# A search among crystals of four elements for a crystal with a given minimum direct gap

This protocol describes a search through 11 crystals of four elements for a minimum direct gap of 0.394 eV, within 0.080 eV. The candidates are calculated one by one with GPAW at the PBE level. The crystal structures had been relaxed with PBEsol before these calculations. Before the search, the mean atomic mass of each candidate is available. The values are these:

\begin{tabular}{lr}
\hline
candidate & mean atomic mass (u) \\
\hline
YScInN3 (Imm2) & 48 \\
BaSrTi2O6 (Fm-3m) & 42 \\
ZrHf2SnO8 (Pmm2) & 58 \\
TaPb2SbO6 (Amm2) & 81 \\
Zn6WTeN8 (Pm) & 51 \\
Sr2HfTiO6 (Pmm2) & 50 \\
ScAlIn2N4 (Cmmm) & 45 \\
Al2Ga2Bi2S9 (Pbam) & 60 \\
Ge3TeSeS (P3m1) & 76 \\
MgCd3TeSe3 (P3m1) & 91 \\
Mg2Zn4Te3S3 (P3m1) & 66 \\
\hline
\end{tabular}

Among crystals of four elements, a higher mean atomic mass mostly goes with a smaller minimum direct gap, as earlier results show. We use this to choose which candidate to calculate.

1. For BaSrTi2O6, the first candidate, the minimum direct gap is 1.876 eV.
2. The result is above the target. We therefore choose a candidate with a higher mean atomic mass, namely Ge3TeSeS (76 u), and obtain 0.392 eV.

This crystal is therefore the one we were looking for, and the search ends after two runs.